### Searching crystals of space group Fm-3m that contain tin for a given elastic constant C44

Question: which of 9 crystals of space group Fm-3m that contain tin has an elastic constant C44 of 25 GPa, within 2 GPa? The elastic constant C44 is calculated with PET-OMat-S in UPET, one candidate at a time.

Known mean nearest-neighbour distances of the candidates, from earlier calculations:

| candidate | mean nearest-neighbour distance (Å) |
|---|---|
| Ti2SnPbO6 | 2.144 |
| InAg6Sn | 3.006 |
| Fe3Sn | 2.602 |
| SnPb3 | 3.434 |
| InCu6Sn | 2.731 |
| SrSnBi2O6 | 2.366 |
| Ca6SnBiN2 | 2.657 |
| InPd6Sn | 2.855 |
| SrRu2SnO6 | 2.148 |

In earlier results for crystals of space group Fm-3m that contain tin, mean nearest-neighbour distances and elastic constants C44 mostly move in opposite directions. A larger mean nearest-neighbour distance thus suggests a lower elastic constant C44.

First candidate: Fe3Sn, with 83 GPa.

Too high, so next a crystal with a larger mean nearest-neighbour distance: SnPb3, at 3.434 Å. It gives 20 GPa.

To raise the result, the next crystal has a smaller mean nearest-neighbour distance: InAg6Sn, 3.006 Å, giving 25 GPa.

This matches the target of 25 GPa, so this crystal is the one sought. The search ends after three runs.